### Target bulk modulus within crystals of space group P4/mmm that contain aluminium

The question is which of 14 crystals of space group P4/mmm that contain aluminium reaches a bulk modulus of 119.5 GPa, within 7.0 GPa. Candidates are calculated one after another using r2SCAN in VASP 6.6.1.

From earlier calculations, formation energy for each candidate is as follows.

| candidate | formation energy (eV/atom) |
|---|---|
| Al2SbAs | −0.04 |
| Al3Cu | −0.10 |
| ScAlN2 | −1.65 |
| TiAlPt2 | −1.04 |
| TaAlPb2O6 | −2.50 |
| Al4GaIr5 | −0.94 |
| Ba2TaAlO6 | −3.29 |
| MnAl2 | −0.16 |
| Al2TeS | −0.27 |
| TiAl | −0.45 |
| Al2SbP | 0.01 |
| Al4GaCo5 | −0.50 |
| TiNbAl2 | −0.41 |
| AlInSe2 | −0.44 |

In crystals of space group P4/mmm that contain aluminium, formation energy is a useful guide, since earlier results mostly pair a higher formation energy with a lower bulk modulus.

1. Starting with TiAlPt2: 207.9 GPa.
2. The value lies above the target. A higher formation energy is called for, and Al2SbP, at 0.01 eV/atom, gives 80.9 GPa.
3. The last two results give a linear estimate of about −0.31 eV/atom for the formation energy. Among the remaining crystals Al2TeS is closest, at −0.27 eV/atom. It gives 64.3 GPa.
4. Against the rule of thumb, Al2TeS moved the result away from the target. So the formation energy is not the only factor. Searching on. To raise the result, the next crystal has a lower formation energy: Al4GaIr5, at −0.94 eV/atom. Its calculation gives 252.1 GPa.
5. A linear estimate from the last two results points to a formation energy near −0.47 eV/atom. The closest remaining candidate is TiAl, at −0.45 eV/atom, which gives 121.5 GPa.

Found after five runs: this crystal is within the tolerance of the target value.